The task is to find the pressure at which Lu2TlAg (Heusler) has a change in volume per atom of -3.6 %, to within 0.2 %, using calculations with PET-MAD-S 1.6 in UPET 0.3.1. The calculations in this exercise can only be run at the following settings: 1.5, 3, 4.5 and 6 GPa.

A first run at 4.5 GPa gives a value of -5.2 %.
Because the result is too low and a single run says nothing about the direction, we add a run at 3 GPa. The result is -3.7 %.
This meets the target of -3.6 % within the tolerance, and the search is complete.